**Finding a crystal with a given defect formation energy among aluminium vacancies**

The question was which of 11 aluminium vacancies reaches a defect formation energy of 7.533 eV within 0.300 eV, and we answered it by calculating one candidate at a time with PBE in VASP.

The maximum shift of a host atom of every candidate is available from earlier calculations and is collected here.

| candidate | crystal structure | defect | max. shift of a host atom (Å) |
|---|---|---|---|
| Al6Cu | C2/m | Al vacancy (next to 11 Al and 1 Cu), cell of 27 atoms | 0.128 |
| InAlN2 | P3m1 | Al vacancy (site 1 of 3), cell of 35 atoms | 0.463 |
| Al3Pt2 | P-3m1 | Al vacancy (6-fold site), cell of 29 atoms | 0.040 |
| Al2Ga3InP6 | Cm | Al vacancy (site 2 of 2), cell of 23 atoms | 0.370 |
| TaNbAl6 | P4/mmm | Al vacancy (next to 8 Al and 4 Ta), cell of 31 atoms | 0.060 |
| Zr2AlN | P6_3/mmc | Al vacancy, cell of 31 atoms | 0.074 |
| Sr5Al9 | R-3m | Al vacancy (11-fold site), cell of 27 atoms | 0.199 |
| Al3Ga3As5N | Pmm2 | Al vacancy (site 3 of 3), cell of 23 atoms | 0.194 |
| TaAl3 | I4/mmm | Al vacancy (site 1 of 2), cell of 35 atoms | 0.065 |
| AlGaPN | R3m | Al vacancy, cell of 27 atoms | 0.778 |
| Al2O3 | C2/m | Al vacancy (6-fold site), cell of 29 atoms | 0.369 |

The choice is guided by earlier results for aluminium vacancies, in which a larger maximum shift of a host atom mostly came with a higher defect formation energy.

We started with the Al vacancy in Al6Cu, which gives 0.582 eV. As this falls short of the target, we moved to the Al vacancy in Al2Ga3InP6, a crystal with a larger maximum shift of a host atom (0.370 Å), which gives 4.552 eV. The value is below the target, and the next candidate therefore has a larger maximum shift of a host atom. For the Al vacancy in InAlN2, with 0.463 Å, the result is 8.293 eV. Taken together, the results so far and the rule guiding the search place the wanted crystal at a maximum shift of a host atom between 0.370 Å and 0.463 Å, but none of the remaining untried candidates falls in that range. The closest result was that of the Al vacancy in InAlN2, at 8.293 eV, so the search ends here after three runs without a match.